### Tuning the effective electron mass of H4CSN2 (Pnma) by pressure

The question here is which pressure gives H4CSN2 (Pnma) an effective electron mass of 1.331 mₑ, within 0.020 mₑ, and we settled it with r2SCAN+D4 calculations in the unnamed code. Calculations are available only at 0, 2, 4, 6 and 8 GPa, so the answer is limited to these settings.

We started at 4 GPa, which gives 1.238 mₑ. Since the value is too low and one run cannot tell which way to go, we checked 0 GPa as well and found 1.455 mₑ.

From a straight line through the two latest points, the target should lie at about 2.3 GPa. The closest setting, 2 GPa, gives 1.338 mₑ. That is close enough to the target, 1.331 mₑ, and the search stops here after three runs.